The mean nearest-neighbour distance of Ga3InSeS3 (P3m1) depends on the biaxial strain in the (0001) plane. The setting at which it reaches 2.401 Å, within 0.001 Å, is located here by calculations with LDA in GPAW 26.7.0. It should be understood that results can be obtained solely at -0.8, 0, +0.8 and +1.6 %.

The search begins at +1.6 %, where the value obtained is 2.416 Å. The value obtained so far is too high. Since stretching a crystal usually moves its atoms apart, the next run is made at +0.8 %, which gives 2.408 Å. Drawing a straight line through the two most recent results, one expects the target at roughly +0.10 %. At 0 %, the nearest setting to this, the value is 2.401 Å. This value lies within the tolerance, so no further runs are needed.